Selecting from crystals that contain chlorine by maximum zone-centre phonon frequency without LO shift

To find a maximum zone-centre phonon frequency without LO shift of 595.4 cm⁻¹, within 4.0 cm⁻¹, among 9 crystals that contain chlorine, we calculate the maximum zone-centre phonon frequency without LO shift of single candidates in turn, with rev-vdW-DF2 in VASP 6.6.1. Each candidate's mean atomic mass is already available. The table below collects these values.

```
candidate  structure  mean atomic mass (u)
CdCl2           R-3m                  61.1
CoCl2      CdI2 type                  43.3
PbCl2         P6_3mc                  92.7
SiCl3           C2/m                  33.6
Hg2ICl          I4mm                 140.9
Cr2Br3Cl3         R3                  56.3
MnCl2           R-3m                  41.9
NiCl2      CdI2 type                  43.2
ZnCl2           R-3m                  45.4
```

A useful guide comes from earlier results for crystals that contain chlorine. Those with a higher mean atomic mass mostly have a lower maximum zone-centre phonon frequency without LO shift, so we pick candidates with this in mind.

Our first candidate, Cr2Br3Cl3, has a maximum zone-centre phonon frequency without LO shift of 332.2 cm⁻¹. Since we are below the target, we choose a crystal with a lower mean atomic mass. SiCl3, at 33.6 u, gives 597.0 cm⁻¹. That is close enough to the target of 595.4 cm⁻¹, so this crystal is our answer.